**How I found the share of As replaced by P for a chosen lattice parameter c in Zn2AsBr (P2)**

I searched for the share of As replaced by P at which the lattice parameter c of Zn2AsBr (P2) comes to 9.1907 Å, with a tolerance of 0.0200 Å, running PBEsol in VASP 6.6.1. My runs are limited to 0, 33.3, 66.7 and 100 %, with nothing in between.

I started at 100 % and got 9.1449 Å. A run at one limit of the range gave a value that is too low. The search can only move inward from there. Next comes 66.7 %, with a result of 9.2399 Å. So the search ends without a match. The neighbours 66.7 % and 100 % straddle 9.1907 Å, and neither is close enough. I would report 100 %, which gave 9.1449 Å, and note that a linear estimate places the target near 84 %.